# Biaxial strain in the (001) plane and the density of K3TaNb2O9 (Cmmm)

We search for the biaxial strain in the (001) plane that brings the density of K3TaNb2O9 (Cmmm) to 5.150 g/cm³ within 0.010 g/cm³, using MACE-MPA-0 in MACE. The setup permits calculations at -0.8, 0, +0.8 and +1.6 % and at no other settings.

The search begins at 0 %, which gives 5.242 g/cm³. The current result is too high, and stretching a crystal usually lowers its density. The search therefore tries +0.8 % next and obtains 5.176 g/cm³. The last step goes the right way but not far enough, so the next run moves on to +1.6 %. It gives 5.110 g/cm³. The search ends without a match. Settings +0.8 % and +1.6 % are neighbours and bracket the target of 5.150 g/cm³, yet both results fall outside the tolerance. Setting +0.8 % comes closest with 5.176 g/cm³. Linear interpolation between the two places the target at about +1.12 %.